The question is which of 10 crystals of space group C2/m has a formation energy of −1.3526 eV/atom, within 0.0900 eV/atom. The formation energy is calculated for one candidate at a time with PBEsol in VASP 6.6.1. The mean nearest-neighbour distance of every candidate is known from earlier calculations. It is listed below.

```
candidate	mean nearest-neighbour distance (Å)
Na7LiO4	2.15
Li2LaBiS4	2.68
Hf3C2N	2.27
Al3GaCu4O8	1.87
ZrW2O8	1.83
NaLiAl2O4	1.99
FeCo2Pt	2.51
Al6WMo	2.69
IrGe	2.50
Fe3S4	2.19
```

Earlier results for crystals of space group C2/m show a trend. Those with a larger mean nearest-neighbour distance mostly have a higher formation energy. This guides the choice of candidate.

The search starts with NaLiAl2O4. The result is −2.7062 eV/atom. The value is too low. The search moves to a larger mean nearest-neighbour distance. For IrGe, with 2.50 Å, the result is −0.2314 eV/atom. If the last two results are joined by a straight line, the target corresponds to a mean nearest-neighbour distance of roughly 2.27 Å. Among those not yet calculated, Hf3C2N (2.27 Å) is nearest, and the result is −1.4055 eV/atom. This is the crystal sought. The search stops after three runs.